For TiSi2O6 (C222), I look for the biaxial strain in the (001) plane at which the strain normal to the plane comes to 1.93 %, within 0.20 %, using rigid-ion Morse in LAMMPS. I can run the calculations at -1.5, -0.75, +0.75 and +1.5 % and at no other settings.

My first run is at +0.75 %. It gives −0.95 %. The value so far is too low. Since a crystal that is stretched in a plane usually gets thinner across it, I move to −0.75 %, which gives 0.93 %. Drawing a straight line through the last two results, I expect the target near −1.55 %. I run the nearest available setting, −1.5 %, and get 1.85 %. That is within the tolerance, and the search stops here.

I put all the runs described so far into the following table, in the order I made them.

```
strain (%)	normal strain (%)
0.75	-0.95
-0.75	0.93
-1.5	1.85
```